# What biaxial strain in the (0001) plane gives Sc2AlIn2N5 (R3m) the density we are after

To find the biaxial strain in the (0001) plane at which Sc2AlIn2N5 (R3m) has a density of 6.318 g/cm³ (within 0.020 g/cm³), I did a series of PBEsol runs with VASP. The set-up only allows runs at -1.2, 0, +1.2 and +2.4 %, so I can't check any intermediate values.

A first calculation at 0 % came out at 6.192 g/cm³. So far the value had come out too low. As stretching a crystal usually lowers its density, the sensible next step was −1.2 %, and that run gave 6.307 g/cm³. So −1.2 % does the job, giving 6.307 g/cm³ against the target of 6.318 g/cm³, and it took two runs.